The task is to find the biaxial strain in the (0001) plane at which YAlO3 (P3m1) has a band gap of 2.88 eV, to within 0.01 eV. Each run uses PBE in FLEUR. The structures used here come from an earlier relaxation with PBEsol. Runs can only be done at -1, 0, +1 and +2 %. Nothing in between is available.

At 0 %, the first calculation yields 2.95 eV. With the value too high and no trend from one run, the next calculation at -1 % gives 3.02 eV.

Joining the last two results by a straight line gives about +1.0 % for the target. At +1 %, the nearest setting, the result is 2.88 eV. This meets the tolerance, which ends the search after three runs.